**Finding the strain along [11-20] under uniaxial stress that gives AlInP2 (R3m) a chosen minimum direct gap**

This section determines the strain along [11-20] under uniaxial stress that brings the minimum direct gap of AlInP2 (R3m) to 1.380 eV within 0.006 eV. The calculations use PBE in ABINIT. The calculations cover only the settings 0, +0.75, +1.5 and +2.25 %.

A first calculation at 0 % returns 1.416 eV. With the first run at the outermost setting and its value too high, all remaining settings lie on a single side. The calculation therefore continues with +1.5 %, which yields 1.335 eV. A straight line through the two latest runs meets the target near +0.67 %. The closest setting on offer is +0.75 %. It returns 1.377 eV. The value falls within the tolerance, which concludes the search.